The search covers 12 crystals of space group P-3m1. Goal: a mean nearest-neighbour distance of 2.1021 Å, within 0.0300 Å. Each candidate is run separately with CHGNet 0.3.0 in the chgnet package. For all candidates, the mean atomic mass is available beforehand:

| candidate | mean atomic mass (u) |
|---|---|
| CaCd2As2 | 83 |
| Zn2CdSb2 | 97 |
| Cd3Se2S | 88 |
| IrRu4 | 119 |
| CsScMo2O8 | 41 |
| Pb3Se2S | 135 |
| Zr2HfN3 | 67 |
| Ba2ZrVS6 | 61 |
| CoNi2O3 | 37 |
| Al2InN3 | 35 |
| BaCd2P2 | 85 |
| In3Pt2 | 147 |

Among crystals of space group P-3m1, those with a higher mean atomic mass mostly have a larger mean nearest-neighbour distance, according to earlier results. The choice follows that.

First up: Ba2ZrVS6. Result: 2.5831 Å.

Above target, so Al2InN3 is chosen for its lower mean atomic mass of 35 u. It yields 2.1187 Å.

Done in two runs: this crystal is the one that was looked for.